I want the pressure that brings the lattice parameter a of LaCdCuAu (F-43m) to 6.854 Å, within 0.009 Å, and I find it through PBEsol calculations in VASP 6.6.1. In this workflow I am limited to the settings 0, 2, 4, 6 and 8 GPa.

The run at 0 GPa comes first and gives 6.953 Å.

The value so far is too high. Since pressure usually shortens the lattice parameters, I moved to 4 GPa, which gave 6.854 Å. This result is close enough to the target of 6.854 Å, and I end the search after two runs.